Exercise: finding a target mean nearest-neighbour distance among crystals of space group Pmn2_1

In this exercise, the mean nearest-neighbour distance of 12 crystals of space group Pmn2_1 is calculated one candidate at a time, using PBE+D3(BJ) in VASP, until one comes within 0.0100 Å of 2.4675 Å.

Each candidate is listed below together with its mean atomic mass, which is known in advance.

\begin{tabular}{lr}
\hline
candidate & mean atomic mass (u) \\
\hline
Sb2S2IBr & 85.7 \\
Mo2Se3S & 76.8 \\
AgSbBr2F2 & 71.2 \\
Bi2Se2ICl & 123.0 \\
Sb2SeSI2 & 101.4 \\
Mo2SeS3 & 61.2 \\
ScNbTe2Se2 & 91.8 \\
VReTeS3 & 76.8 \\
GaInSe2 & 85.6 \\
VSbTe4 & 113.9 \\
CuSbSe2 & 85.8 \\
VMoTeS3 & 61.8 \\
\hline
\end{tabular}

For crystals of space group Pmn2_1, previous calculations suggest that the mean atomic mass and the mean nearest-neighbour distance tend to rise together. We choose the next candidate on that basis.

The first candidate is VMoTeS3, whose mean nearest-neighbour distance comes out at 2.4126 Å.

The value lies below the target, and the next choice is therefore AgSbBr2F2, with a higher mean atomic mass of 71.2 u. Its result is 2.3678 Å.

The result for AgSbBr2F2 moved away from the target, against the rule of thumb, so the mean atomic mass is not all that matters. The search continues. Since the value is too low, we try GaInSe2, whose mean atomic mass is higher at 85.6 u. The result is 2.5096 Å.

This is too high, so the next candidate should have a lower mean atomic mass: Mo2Se3S, with 76.8 u. It gives 2.4629 Å.

That is within the tolerance, so the search ends here after four runs.